At which pressure does the maximum zone-centre phonon frequency without LO shift of CaCO3 (R-3c) come to 1474.8 cm⁻¹, within 2.0 cm⁻¹? We answered this with PBEsol calculations in VASP. Only 0, 2.5, 5 and 7.5 GPa are available as settings for the runs.

At 0 GPa, the result is 1431.7 cm⁻¹. An extreme setting was tried first. It gave a value that was too low, which left settings on one side only. The second run, with 2.5 GPa, gave 1446.7 cm⁻¹. A straight line through the last two runs reaches the target at about 7.2 GPa. The nearest available setting is 7.5 GPa, which gives 1473.8 cm⁻¹. The result is close enough to 1474.8 cm⁻¹, so no further runs were needed.